## The density of states near the Fermi level of crystals that contain aluminium and the search for a target value

Goal: a density of states near the Fermi level of 0.592 states/eV per atom ± 0.020 states/eV per atom among 15 crystals that contain aluminium. Candidates are calculated one by one (r2SCAN, VASP 6.6.1).

From earlier calculations, the candidates have the following mean nearest-neighbour distances.

| candidate | mean nearest-neighbour distance (Å) |
|---|---|
| Al3NiRh2 (P-3m1) | 2.53 |
| Nb2AlN (P6_3/mmc) | 2.36 |
| AlCoCuRu (P4mm) | 2.49 |
| Ta3AlC4 (C2/m) | 2.18 |
| Ti2NbAl6 (C222) | 2.71 |
| HfNb3Al2C2 (P3m1) | 2.37 |
| Al3Ir5 (Cmmm) | 2.59 |
| NbAlSiC (R3m) | 2.25 |
| AlW7 (Cmmm) | 2.72 |
| Zr4AlInN2 (P-6m2) | 2.46 |
| Al3Cu2Ru (Fmm2) | 2.42 |
| AlAuSe2 (P-3m1) | 2.66 |
| LaTiAl2O6 (P4/mmm) | 1.97 |
| Al5W3 (Pmmm) | 2.67 |
| AlGaSbN (P3m1) | 2.12 |

For crystals that contain aluminium, earlier results link a larger mean nearest-neighbour distance mostly to a higher density of states near the Fermi level. The next candidate is picked accordingly. For NbAlSiC, tried first, the density of states near the Fermi level comes out at 0.265 states/eV per atom. Too low, hence Al3Ir5, with mean nearest-neighbour distance 2.59 Å, which is larger. It gives 0.653 states/eV per atom. A straight line through the last two results puts the target at a mean nearest-neighbour distance of about 2.54 Å. Nearest among those left is Al3NiRh2 (2.53 Å), which gives 0.594 states/eV per atom. So this crystal is the one sought.